The question is which of 14 crystals of space group P4mm has an elastic constant C12 of 204 GPa, within 5 GPa. The elastic constant C12 is calculated with r2SCAN in the unnamed code, one candidate at a time. From earlier calculations we already know the volume per atom of each candidate:

| candidate | volume per atom (Å³) |
|---|---|
| TiAlIrRu | 14.0 |
| WMoSi2Ge2 | 14.2 |
| TiTaW2 | 16.5 |
| TiWGe2 | 15.5 |
| ZrTi2NbN4 | 10.5 |
| PtRhRu2 | 14.0 |
| HfTiPb2O6 | 13.6 |
| AlCuIrRu | 13.1 |
| ZrHfTi2N4 | 10.8 |
| CaSnO2 | 17.8 |
| GaCoCuRu | 12.3 |
| TaAlNiCu | 13.3 |
| CuPtIrRu | 13.7 |
| TaCuW2 | 15.4 |

A rule of thumb from earlier work on crystals of space group P4mm: where the volume per atom is larger, the elastic constant C12 is mostly lower. This guides the choice here.

The first candidate is GaCoCuRu, and its elastic constant C12 comes out at 179 GPa. To bring the value up, the next candidate needs a smaller volume per atom. That is ZrHfTi2N4, with 10.8 Å³, which gives 203 GPa. So this crystal is the one, found after two runs.